### The uniaxial strain along x that gives PbO (P4/nmm) a chosen band gap

The band gap of PbO (P4/nmm) should come to 0.85 eV, within 0.02 eV. The uniaxial strain along x that achieves this is sought with PBEsol in the unnamed code. The available settings are -3, -2.4, -1.8, -1.2 and 0 %, and nothing in between can be run.

At -3 %, the first result is 0.67 eV. Already at an end of the range, the first run gave a value that is too low. That leaves settings on one side only. Next is -1.8 %, which gives 0.76 eV. Right direction, too short a step. Moving on to 0 % gives 0.90 eV. A straight line through the last two runs reaches the target near -0.64 %. The nearest available setting is -1.2 %, which gives 0.81 eV. The search ends without a match. Between the neighbouring settings -1.2 % and 0 % the target of 0.85 eV is crossed, yet both results miss the tolerance. -1.2 % comes closest, at 0.81 eV. Linear interpolation puts the target near -0.67 %.